Which of 10 crystals of space group R3m has a volume per atom of 14.1 Å³, within 0.6 Å³? Candidates were calculated one after another with PET-OMat-S in UPET 0.3.1.

Each candidate's mean atomic mass, known in advance, appears in the table below.

| candidate | mean atomic mass (u) |
|---|---|
| Na3SbSe3S | 57.46 |
| Si2GeN4 | 26.40 |
| ZrTiSiN | 45.30 |
| In4CdAs4S | 90.34 |
| Li2MgGe2Pb | 65.11 |
| GaInAs2 | 83.60 |
| AlIn6As3P4 | 76.04 |
| Sc3HfCu8 | 68.48 |
| MnZn4Se5 | 71.13 |
| Al4GaSb5 | 78.65 |

In earlier results for crystals of space group R3m, those with a higher mean atomic mass were mostly found to have a larger volume per atom, and the candidates were selected accordingly. We began with Li2MgGe2Pb, whose volume per atom comes out as 22.4 Å³. Being too high, the value calls for a lower mean atomic mass. For ZrTiSiN, with 45.30 u, the result is 14.2 Å³. The search among crystals stopped here, with the sought crystal identified after two runs.